This entry seeks the biaxial strain in the (010) plane at which ZrHf3 (Pmm2) has a Fermi velocity of 3.754 ×10⁵ m/s. A deviation of 0.030 ×10⁵ m/s is accepted. The runs use r2SCAN in VASP. The crystal structures had been relaxed beforehand with PBEsol. Only the settings -2.4, -1.2, 0, +1.2 and +2.4 % are available for runs.

At -2.4 % the result is 3.586 ×10⁵ m/s.
The first setting tried was the outermost one available. The value it produced was too low. Only one direction is left open. The next run uses -1.2 % and returns 3.760 ×10⁵ m/s.
This value counts as a match for the target of 3.754 ×10⁵ m/s. The search ends here.